**Mean nearest-neighbour distance of MoS2 (P6_3/mmc) as a function of biaxial strain in the (0001) plane**

For MoS2 (P6_3/mmc), the mean nearest-neighbour distance is to be brought to 2.3998 Å, within 0.0010 Å, by choice of biaxial strain in the (0001) plane. Each run is a calculation with SevenNet-l3i5+D3(BJ) in SevenNet 0.13.0. Admissible settings: -2, -1, 0, +1 and +2 %. No intermediate values can be computed.

A first calculation at 0 % returns 2.4031 Å.

The last result is too high, and stretching a crystal usually moves its atoms apart. Accordingly, −1 % is tried next. It yields 2.3967 Å.

The search ends without a match. The neighbouring settings −1 % and 0 % give results on either side of 2.3998 Å, and both lie outside the tolerance. The nearer of the two is −1 % (2.3967 Å). Linear interpolation places the target at about −0.5 %.